### Tuning the density of LiLa4AuO8 (Cmmm) through the strain along [001] under uniaxial stress

Which strain along [001] under uniaxial stress gives LiLa4AuO8 (Cmmm) a density of 7.114 g/cm³? We accept any result within 0.009 g/cm³. To find out, we run PBEsol calculations in Quantum ESPRESSO. Only the following settings can be chosen for a run: 0, +1.5, +3 and +4.5 %.

At 0 %, the first calculation yields 7.298 g/cm³. The current value is too high. Here the physics helps, since stretching a crystal usually lowers its density. The next setting is therefore +1.5 %. It gives 7.237 g/cm³. A linear estimate from the last two runs points to about +4.5 %. We cannot use that exact value. The closest setting is +4.5 %, and it gives 7.112 g/cm³. This value lies within the tolerance. The search ends after three runs.